Crystals that contain chlorine: screening by band gap

Calculations with r2SCAN in VASP 6.6.1 are made, one candidate after another, to find which of 10 crystals that contain chlorine reaches a band gap of 1.020 eV within 0.200 eV. The table below gives, for each candidate, the formation energy obtained in earlier calculations.

```
candidate     structure  formation energy (eV/atom)
CsSnIBrCl        P4/mmm                     -1.4030
Ag4BrCl3          P-43m                     -0.5552
AgHgSCl            Pmma                     -0.4558
Cs2Sn2Br3Cl3       Pmm2                     -1.5418
Cs2SnBr3Cl3        R-3m                     -1.6744
La10Sn6ICl        P-31m                     -1.1322
K2BrCl               Cm                     -2.1472
Cs2LiLuCl6        Fm-3m                     -2.4319
LiScAg2Cl6        Fm-3m                     -1.4204
Al2Cl5F          I4/mmm                     -1.7832
```

For crystals that contain chlorine, previous results indicate that the band gap is mostly smaller where the formation energy is higher. The choice of the next candidate is based on this trend.

The first candidate is Cs2SnBr3Cl3, for which the band gap comes out as 2.271 eV.

A higher formation energy is called for, as the last value was too high. For La10Sn6ICl, with a formation energy of -1.1322 eV/atom, the calculation gives 0.000 eV.

A straight line through the preceding two results points to a formation energy of about -1.3757 eV/atom. The candidate nearest this value is CsSnIBrCl (-1.4030 eV/atom), for which 0.408 eV is obtained.

A lower formation energy is called for, as the last value was too low. For Cs2Sn2Br3Cl3, with a formation energy of -1.5418 eV/atom, the calculation gives 1.137 eV.

This value agrees with the target of 1.020 eV within the tolerance, so this crystal is the one sought.